# Identification of a crystal with the required band gap among crystals of two elements

Among 11 crystals of two elements, one with a band gap of 3.3 eV within 0.1 eV is searched for. Each candidate is calculated in turn with r2SCAN+rVV10 using the unnamed code. Each candidate is listed below together with its known mean atomic mass.

```
candidate    structure  mean atomic mass (u)
NiTe2            P-3m1                104.63
HgBr            I4/mmm                140.25
SnO             P4/nmm                 67.35
CaBi2             Cmcm                152.68
SiO2              Ama2                 20.03
TiBr3              P-1                 71.89
SrO        zinc blende                 51.81
CdS              Fm-3m                 72.23
LiH          CsCl type                  3.97
SnSe             Fm-3m                 98.84
MgSe          wurtzite                 51.64
```

Among crystals of two elements, a higher mean atomic mass has mostly been found together with a smaller band gap in earlier calculations, and the search is guided accordingly.

The first candidate is HgBr, with a band gap of 2.2 eV. The result is too low. NiTe2, whose mean atomic mass is lower at 104.63 u, follows and gives 0.0 eV. NiTe2 does not follow the rule of thumb, as its result moved away from the target. The mean atomic mass thus does not account for everything, and the search is continued. Since the value is too low, MgSe is calculated next for its lower mean atomic mass of 51.64 u. The result is 3.3 eV. This matches 3.3 eV within the tolerance, so the search is concluded with this crystal.